Calculations with HSE06@PBE in GPAW, carried out for one candidate at a time, are used to find which of 14 crystals that contain sulfur has a minimum direct gap of 2.67 eV within 0.07 eV. A relaxation with PBE+D3(BJ) preceded these calculations and supplied the crystal structures.

The candidates and their previously known mean atomic mass are as follows.

| candidate | mean atomic mass (u) |
|---|---|
| Hf2Se3S3 (Pm) | 86.26 |
| Be3CS (P3m1) | 14.22 |
| ZrHfS4 (C2/m) | 66.33 |
| PtSnSe2S2 (P-3m1) | 89.31 |
| WMo3S8 (Pm) | 60.68 |
| Sn4SeS7 (Cm) | 64.85 |
| WMo2Se4S2 (Cm) | 83.97 |
| Hf2SeS3 (Cm) | 88.69 |
| Zr2HfSeS5 (P3m1) | 66.69 |
| Zr2Hf3S10 (P-3m1) | 69.23 |
| WMoS4 (Pm) | 68.01 |
| W2Se3S (P-3m1) | 106.11 |
| HfSn3Se4S4 (Pm) | 81.56 |
| Ga3SeS2 (C2/m) | 58.71 |

Earlier results for crystals that contain sulfur show that those with a higher mean atomic mass mostly have a smaller minimum direct gap. This trend guides the choice of candidates.

For the first candidate, Hf2SeS3, the calculation gives 0.85 eV. As the result falls short of the target, the next candidate has a lower mean atomic mass. This is Be3CS, at 14.22 u, which gives 2.88 eV. As the result exceeds the target, the next candidate has a higher mean atomic mass. This is Ga3SeS2, at 58.71 u, which gives 2.03 eV. The search ended without a match. The results so far and the rule that guided the search place the wanted crystal at a mean atomic mass between 14.22 u and 58.71 u, but none of the untried candidates lies in that range. The closest result was that of Be3CS, at 2.88 eV.